**A screen of crystals that contain zinc by band gap**

The question is which of 11 crystals that contain zinc has a band gap of 1.9 eV, within 0.1 eV. The band gap is calculated with r2SCAN-L in VASP, one candidate at a time.

For all candidates, the mean atomic mass is available beforehand:

| candidate | mean atomic mass (u) |
|---|---|
| ZnGeO3 (R-3) | 37.20 |
| MgZnO2 (P-4m2) | 30.42 |
| Y3Mg2Zn (P-3m1) | 63.45 |
| MgZnGe2As4 (I-4) | 66.83 |
| MgZnO2 (P4/mmm) | 30.42 |
| ZnBeO2 (I-42d) | 26.60 |
| ZnAlCdAgS4 (I-4) | 55.11 |
| ZnSiO3 (R-3) | 28.29 |
| Zn3TeS2 (P3m1) | 64.64 |
| ZnGeAs2 (I-42d) | 71.96 |
| Sc2ZnO4 (R3m) | 31.33 |

For crystals that contain zinc, earlier results link a higher mean atomic mass with a smaller band gap in most cases, which indicates where to look next.

1. Calculation starts with Sc2ZnO4, whose band gap comes out at 2.9 eV.
2. The next candidate, ZnGeO3, has a higher mean atomic mass of 37.20 u, chosen because the last result was too high. Its result is 2.6 eV.
3. A linear estimate from the last two results places the target near a mean atomic mass of 50.90 u. The closest remaining candidate is ZnAlCdAgS4 (55.11 u), which yields 1.9 eV.

The search therefore ends here, with this crystal as the one sought.